Calculations with PBEsol in Quantum ESPRESSO are carried out at several settings of biaxial strain in the (111) plane in order to determine where the strain normal to the plane of BaCaTi2O6 (Fm-3m) reaches -0.9 %, within 0.1 %. The set of admissible settings is restricted to -1.5, -0.75, +0.75 and +1.5 %.

The first run, at +0.75 %, gives -0.5 %. At this stage the result is too high. It is known that a crystal that is stretched in a plane usually gets thinner across it. The search therefore moves to +1.5 %, where the calculated value is -0.9 %. This is sufficiently close to -0.9 %, and the search concludes at this point.